Solving for biaxial strain in the (010) plane: the mean nearest-neighbour distance of HfWO5 (Pmn2_1)

At which biaxial strain in the (010) plane does the mean nearest-neighbour distance of HfWO5 (Pmn2_1) reach 1.891 Å, within 0.001 Å? PET-MAD-S 1.6 calculations in UPET 0.3.1 answer this. Runs are possible at -1, -0.5, 0, +0.5 and +1 %, and at no other setting.

We start at 0 % and obtain 1.884 Å. The current result is too low. We use the fact that stretching a crystal usually moves its atoms apart and choose +0.5 % as the next setting. This run gives 1.887 Å. A linear estimate puts the target at about +1.17 %. The closest available setting is +1 %, which yields 1.891 Å. This matches the target 1.891 Å within the tolerance, so no further run is needed. The search uses three runs.

Here are all the runs from the steps above, listed in the order in which they run.

\begin{tabular}{lr}
\hline
strain (\%) & mean nearest-neighbour distance (Å) \\
\hline
0 & 1.884 \\
0.5 & 1.887 \\
1 & 1.891 \\
\hline
\end{tabular}